The lattice parameter c of Sr2ZnWO6 (P2_1/c) as a function of share of Sr replaced by Ca

Using vdW-DF-C09 in SIESTA, we search for the share of Sr replaced by Ca that gives Sr2ZnWO6 (P2_1/c) a lattice parameter c of 9.5542 Å, within 0.0100 Å. Calculations were possible only at 0, 25, 50, 75 and 100 %.

Starting with 100 %, we get 9.4204 Å. Our first run used the outermost setting there is, and the value it gave is too low. That leaves just one side to explore, so we move on to 50 %, which yields 9.5576 Å.

With this result inside the tolerance, we can stop the search. Between the runs, an interpolation gives about 51.2 % for exactly 9.5542 Å.